At which biaxial strain in the plane normal to [001] does HfO2 (fluorite) attain a volume per atom of 9.94 Å³, within 0.08 Å³? The question was addressed by a series of r2SCAN calculations in the unnamed code. No settings other than -4.67, -0.55, 0, +0.28, +1.57 and +4.62 % are accessible in the calculations.

The search was started at 0 %, where a value of 10.79 Å³ was obtained. It is known that stretching a crystal usually gives it more volume. Because the current value is too high, −0.55 % was chosen next, and it yielded 10.69 Å³. A linear estimate from the last two results places the target near −4.68 %. The closest available setting is −4.67 %, which gave 9.99 Å³. The required value of 9.94 Å³ is reproduced within the tolerance. No further settings were tried.